## Search over share of Se replaced by Te for a target lattice parameter a in Rb2Se (antifluorite)

Sought here is the share of Se replaced by Te at which Rb2Se (antifluorite) attains a lattice parameter a of 8.26 Å, within 0.02 Å, as calculated with PET-OMAD-S in UPET. Calculations can only be run at 0, 33.3, 66.7 and 100 %.

Starting at 100 %, the calculation yields 8.43 Å. A value that is too high, from a first run at an extreme setting, leaves settings on one side only. Next in line was 33.3 %, which gave 8.11 Å.

Drawing a straight line through the last two results puts the target near 65 %, so the next run is at 66.7 %. It gives 8.27 Å. That is close enough to 8.26 Å, so the search stops after three runs.

In the table that follows, each run is given in the order in which it was performed.

```
share replaced (%)  a (Å)
100                  8.43
33.3                 8.11
66.7                 8.27
```